### Screening crystals of space group Pm that contain phosphorus for a target formation energy

Which of 13 crystals of space group Pm that contain phosphorus has a formation energy of -0.2824 eV/atom, within 0.0200 eV/atom? We calculate the formation energy one candidate at a time with PBE in VASP 6.6.1.

The table below lists the volume per atom for every candidate, taken from earlier calculations.

| candidate | volume per atom (Å³) |
|---|---|
| Si5GeP2N6 | 13.55 |
| Ta4Nb4As3P5 | 16.57 |
| Ga2In2SbP3 | 25.67 |
| Al3GaSb2AsP | 25.97 |
| La2Mn3Cu9P7 | 14.77 |
| AlGa6InP8 | 21.50 |
| GaIn5As4P2 | 27.55 |
| Lu2V3Cu9P7 | 13.64 |
| Li10PNCl4 | 16.25 |
| MnCr2P3 | 12.19 |
| CrFe3P2 | 11.07 |
| Al5GaSb3As2P | 26.24 |
| Al8As7P | 23.19 |

We are guided by a trend from earlier results for crystals of space group Pm that contain phosphorus: a larger volume per atom mostly comes with a higher formation energy.

Our first calculation, for Ta4Nb4As3P5, yields -0.8459 eV/atom. Since the value falls short, we try GaIn5As4P2, whose volume per atom is larger at 27.55 Å³. It gives -0.2363 eV/atom. The last two results point, on a straight line, to a volume per atom of about 26.72 Å³. The nearest remaining crystal is Al5GaSb3As2P, with 26.24 Å³, giving -0.2894 eV/atom. With this result the crystal meets the target of -0.2824 eV/atom, and we stop after three runs.